Target longitudinal speed of sound within crystals of space group I4/mmm that contain silicon

The target is a longitudinal speed of sound of 6.7 km/s, within 0.1 km/s. The candidates are 11 crystals of space group I4/mmm that contain silicon. One candidate at a time is calculated with PET-OMat-S in UPET.

The following table shows the volume per atom for each candidate. The values come from earlier calculations.

<table>
<tr><th>candidate</th><th>volume per atom (Å³)</th></tr>
<tr><td>ThCr2Si2</td><td>17.204</td></tr>
<tr><td>Co2RuSi6</td><td>13.653</td></tr>
<tr><td>Ti2NiSi6</td><td>15.293</td></tr>
<tr><td>NiRu2Si6</td><td>14.641</td></tr>
<tr><td>Ni2Ir3Si10</td><td>14.685</td></tr>
<tr><td>ThNi2Si2</td><td>15.875</td></tr>
<tr><td>Ni2RuSi6</td><td>13.941</td></tr>
<tr><td>CrSi2</td><td>11.965</td></tr>
<tr><td>Co3Ni2Si10</td><td>12.902</td></tr>
<tr><td>TiCo2Si2</td><td>12.851</td></tr>
<tr><td>Pd3Ru2Si10</td><td>15.810</td></tr>
</table>

Earlier results for crystals of space group I4/mmm that contain silicon show a trend. Those with a larger volume per atom mostly have a lower longitudinal speed of sound. This guides the choice of candidate.

The calculation for Pd3Ru2Si10 comes first. Its longitudinal speed of sound is 5.2 km/s. This is below the target. The next candidate should have a smaller volume per atom. The choice is Co2RuSi6 (13.653 Å³), which gives 6.7 km/s. With this result the search is complete after two runs. This crystal is the answer.